This workflow searches for the strain along [001] under uniaxial stress that brings the band gap of AlGaInAs3 (Cm) to 0.401 eV (tolerance 0.004 eV). Each run is an LDA calculation in GPAW. The crystal structures were relaxed beforehand with PBEsol. The permitted settings are fixed at -1, -0.5, 0, +0.5 and +1 %, and no other values can be requested.

The first run, at −0.5 %, gives 0.423 eV.
Too high. A single run cannot indicate the direction of change, so we try +0.5 % next, which gives 0.380 eV.
Drawing a straight line through the two most recent points suggests about +0.01 %. The closest setting that can be used is 0 %, yielding 0.402 eV.
This lies within the tolerance, so the search ends.